### Search for a target elastic constant C11 among crystals that contain vanadium

This section looks for an elastic constant C11 of 267.52 GPa, to within 10.00 GPa, among 11 crystals that contain vanadium. The elastic constant C11 of each candidate is computed separately with PBEsol in the unnamed plane-wave code. For each candidate, the formation energy from earlier calculations is given in the table.

| candidate | formation energy (eV/atom) |
|---|---|
| VNiSi (half-Heusler) | -0.3643 |
| TiV2CN2 (P-6m2) | -1.0269 |
| VWSi3Ge (P4mm) | -0.4013 |
| Hf3VN4 (Pm-3m) | -1.6554 |
| V8Au (I4/mmm) | -0.0633 |
| Ta2VMoC2 (P3m1) | -0.4993 |
| Zr2Ta2VN5 (P-6m2) | -1.3393 |
| V3Cu2 (I4/mmm) | 0.0141 |
| Nb2V3Mo (R-3m) | -0.0777 |
| VAu (P4/nmm) | -0.0222 |
| Ta2VMo3 (P4/mmm) | -0.1450 |

For crystals that contain vanadium, earlier results indicate that the elastic constant C11 is mostly lower where the formation energy is higher. The choice of candidates follows this.

We start with V8Au, which gives 298.57 GPa.

This is too high, so a crystal with a higher formation energy is next: V3Cu2, with a formation energy of 0.0141 eV/atom. It gives 267.49 GPa.

This result lies within the tolerance, so this crystal is the one looked for.